Target: a volume per atom of 16.96 Å³ (tolerance 0.06 Å³) for MoS2 (P6_3/mmc), to be reached by adjusting the pressure. Method rev-vdW-DF2, code VASP. Runs are possible at 0, 1.5, 3 and 4.5 GPa only.

The first run, at 0 GPa, gives 17.84 Å³. Pressure lowers the volume per atom. With the value too high, 3 GPa is the next setting, and it yields 16.94 Å³. This matches the target within tolerance. Two runs in total.